This search goes through 15 crystals of three elements to find one with a band gap of 8.107 eV within 0.300 eV. The calculations use GLLB-SC in GPAW 26.7.0, one crystal at a time. The geometries were taken from an earlier relaxation with LDA.

The mean atomic mass of each candidate is already known and is listed in the following table.

| candidate | structure | mean atomic mass (u) |
|---|---|---|
| Si2Ge3Sn | Imm2 | 65.5 |
| MgZnO2 | R-3m | 30.4 |
| GaPO4 | P3_121 | 27.4 |
| In3AsP2 | P3m1 | 80.2 |
| HfSiO4 | I-4m2 | 45.1 |
| K2SiF6 | Fm-3m | 24.5 |
| Si3SnO8 | R3m | 27.6 |
| InAlN2 | Pmn2_1 | 42.5 |
| HfTiO4 | I4_1/amd | 48.4 |
| BaTiO3 | cubic perovskite | 46.6 |
| K2ICl | R-3m | 60.1 |
| Cd5HgTe6 | P3m1 | 127.4 |
| GaIn2P3 | Cm | 65.4 |
| Ga3AlN4 | P3m1 | 36.5 |
| MgGeN2 | Pna2_1 | 31.2 |

Earlier results for crystals of three elements show that those with a higher mean atomic mass mostly have a smaller band gap. This guides the choice of the next candidate. The first candidate is MgZnO2, and its band gap comes out as 5.176 eV. To bring the value up, we go to a lower mean atomic mass. The candidate K2SiF6, at 24.5 u, gives 14.041 eV. That is above the target, so we choose Si3SnO8, whose mean atomic mass of 27.6 u is higher. It gives 6.715 eV. Since the value is too low, the next candidate is GaPO4, with a lower mean atomic mass of 27.4 u. Its result is 8.208 eV. This crystal therefore meets the requirement, which completes the search.